We want to find, among 11 crystals that contain germanium, one with a maximum zone-centre phonon frequency without LO shift of 206 cm⁻¹ give or take 30 cm⁻¹. Each candidate is calculated in turn using SIESTA 5.4.2 with PBE. Here is the volume per atom for each candidate, as found in earlier calculations.

```
candidate,structure,volume per atom (Å³)
ZrTiGe2O6,Fm-3m,12.8
Ca2LiGe,F-43m,24.5
ZnGeN2,R3m,12.1
Si2GeSn,P3m1,25.3
CoGe,CsCl type,12.7
Sc2GeTe4,I-4m2,29.8
GePbS4,Cmmm,24.7
ZrGe2SnO6,Fm-3m,13.9
Ba4GeBr4,P-43m,47.0
GePbO4,Cmmm,12.5
CaHgGeSe3,P-6,32.2
```

The search draws on a trend seen in earlier results for crystals that contain germanium: a larger volume per atom mostly comes with a lower maximum zone-centre phonon frequency without LO shift. Our first calculation is for GePbS4, with a result of 287 cm⁻¹. That is too high, so we move to a crystal with a larger volume per atom: Sc2GeTe4, at 29.8 Å³. It gives 220 cm⁻¹. This crystal meets the target within the tolerance. The search took two runs in total.